**Crystals that contain copper screened by longitudinal speed of sound**

The aim was to find which of 11 crystals that contain copper had a longitudinal speed of sound of 5.67 km/s, within 0.06 km/s. The longitudinal speed of sound was calculated for one candidate at a time with PBEsol in the unnamed plane-wave code.

The mean atomic mass of every candidate was already known and is listed below.

```
candidate  structure  mean atomic mass (u)
CuAgIrRu        P3m1                   116
AlCu            R-3m                    45
Cu2PtW        P4/mmm                   127
Al2CuAg         P3m1                    56
La2CdCu       P4/mmm                   113
InCuSe2         Ima2                    84
ZnGaCuIr       I-4m2                    98
Y3CuN          Pm-3m                    69
In2Ni3Cu       P-6m2                    78
In2CuO4       spinel                    51
Al3CuAg         P3m1                    50
```

The choice of the next candidate was guided by earlier results for crystals that contain copper: in these, a higher mean atomic mass was mostly found together with a lower longitudinal speed of sound.

1. First, Y3CuN was calculated, giving 5.11 km/s.
2. This was too low, so a crystal with a lower mean atomic mass came next: AlCu, with a mean atomic mass of 45 u. It gave 5.67 km/s.

This was the crystal that had been looked for, and the search ended after two runs.